Adjusting the minimum direct gap of CaF2 (fluorite) by strain along [001] under uniaxial stress

We want to find the strain along [001] under uniaxial stress at which the minimum direct gap of CaF2 (fluorite) comes to 7.56 eV, to within 0.01 eV, and use PBE+D2 calculations in Quantum ESPRESSO for this purpose. The crystal structures used here had been relaxed beforehand with PBEsol. We cannot choose the setting freely, because runs are possible only at 0, +1, +2 and +3 %.

We start at +1 % and obtain 7.60 eV. This value lies above the target. One run alone does not tell us in which direction to go, so we try +3 % next and obtain 7.45 eV.

A straight line through the last two runs reaches the target at about +1.5 %. The nearest setting available is +2 %, which gives 7.53 eV. The search therefore ends without a setting that reaches the target within the tolerance. The results for +1 % and +2 %, which sit next to each other in the range, bracket the target of 7.56 eV, but both lie outside the tolerance. The best we can report is +2 %, with 7.53 eV, and a linear interpolation places the target at roughly +1.6 %.